# Picking a crystal by its formation energy among crystals that contain niobium

Here's the question. We have 11 crystals that contain niobium. Which one has a formation energy of -1.15 eV/atom, within 0.10 eV/atom? We calculate the formation energy with PBEsol in VASP, one candidate at a time. First, the mean nearest-neighbour distance of each candidate. These come from earlier calculations.

```
candidate    structure  mean nearest-neighbour distance (Å)
Ti2TaNbO8         C2/m                                1.989
Ta5Nb3N8          Amm2                                2.191
TiNbSi2        Heusler                                2.687
TaNb2C3            R32                                2.254
NbVWS8              Cm                                2.189
ZrNb3             P2/m                                2.827
Nb6SnPb           Pm-3                                2.676
SrLi2TaNbO7     P4/nmm                                2.029
Nb4VN5            I4/m                                2.118
MgNbPt2         P4/mmm                                2.775
Nb2MoSi6          C222                                2.548
```

For crystals that contain niobium, a larger mean nearest-neighbour distance mostly goes with a higher formation energy. That is what earlier results show. So it guides our choice. For ZrNb3, the formation energy is 0.06 eV/atom. That's our starting point. Too high. So next we want a smaller mean nearest-neighbour distance. That's TaNb2C3, at 2.254 Å. It gives -0.22 eV/atom. Above target. Next is Ti2TaNbO8, whose mean nearest-neighbour distance is smaller, at 1.989 Å. We get -2.94 eV/atom. Put a straight line through the last two results. It puts the target at a mean nearest-neighbour distance of about 2.163 Å. Of those left, NbVWS8 comes closest, at 2.189 Å. It gives -0.41 eV/atom. Linear estimate: a mean nearest-neighbour distance of about 2.131 Å. Closest remaining: Nb4VN5, at 2.118 Å. Value: -1.20 eV/atom. That is close enough to -1.15 eV/atom. We are done after five runs.